Crystals that contain cadmium screened for a given band gap

The question was which of 11 crystals that contain cadmium would give a band gap of 1.36 eV, with a tolerance of 0.06 eV. Candidates were calculated one after the other with PBEsol in SIESTA 5.4.2. The calculations started from crystal structures that had been relaxed with r2SCAN.

The table below gives the mean atomic mass of every candidate, which was known beforehand.

| candidate | mean atomic mass (u) |
|---|---|
| Zr5CdPb3 (P6_3/mcm) | 132.2 |
| Mg3Zn2Cd4Se9 (Cm) | 75.8 |
| Cd5TeSe2S2 (I-4m2) | 91.2 |
| Zn2CdSe3 (P6_3mc) | 80.0 |
| MgCd3Ge2 (Pn-3m) | 84.5 |
| K4CdAs2 (R-3m) | 59.8 |
| Lu2YCd3 (P-3m1) | 129.3 |
| LuY2Cd3 (P-3m1) | 115.0 |
| Cd2As2O7 (C2/m) | 44.2 |
| Mg3Zn5CdSe9 (P31m) | 67.9 |
| Zn3Cd3Te4SeS (P1) | 96.2 |

Previous results for crystals that contain cadmium pointed to a smaller band gap in those with a higher mean atomic mass, and this served as the guide for the search. First, MgCd3Ge2 was calculated, giving a band gap of 0.00 eV. The result was below the target, and we moved to a lower mean atomic mass with K4CdAs2 (59.8 u), which gave 0.65 eV. Since the value was too low, the next candidate had a lower mean atomic mass. This was Cd2As2O7, with a mean atomic mass of 44.2 u, and it gave 1.70 eV. The search ended without a match. From the results so far and the rule that guided the search, the wanted crystal was expected to have a mean atomic mass between 44.2 u and 59.8 u, but none of the untried candidates fell in that range. The closest result was that of Cd2As2O7, at 1.70 eV.